This memo tracks a search through 10 crystals of space group R-3m that contain aluminium for a bulk modulus of 96 GPa, within 6 GPa. Each candidate is run separately with PBE in VASP. The formation energy for each candidate is already known from earlier calculations:

| candidate | formation energy (eV/atom) |
|---|---|
| Sc3AlN4 | -1.6865 |
| InAlN2 | -0.3147 |
| AlCuO2 | -2.0780 |
| Al3GaH12 | 0.0604 |
| Ti2Al3 | -0.1111 |
| MgAl | 0.0287 |
| MgAl2As2 | -0.3632 |
| AlP | -0.3466 |
| LiAlTe2 | -0.6040 |
| AlAgO2 | -1.9777 |

Earlier results for crystals of space group R-3m that contain aluminium show that a higher formation energy mostly goes with a lower bulk modulus. We use that to guide the choice.

The first candidate is Sc3AlN4, and its bulk modulus comes out at 208 GPa. Since the value is too high, we try InAlN2, which has a higher formation energy of -0.3147 eV/atom. Result: 198 GPa. Too high. Next is MgAl, whose formation energy is higher at 0.0287 eV/atom, and it gives 53 GPa. From the last two runs, a linear estimate suggests a formation energy near -0.0731 eV/atom. Ti2Al3 is closest among the rest at -0.1111 eV/atom, and it comes out at 95 GPa. This is the crystal we were looking for, so the search stops after four runs.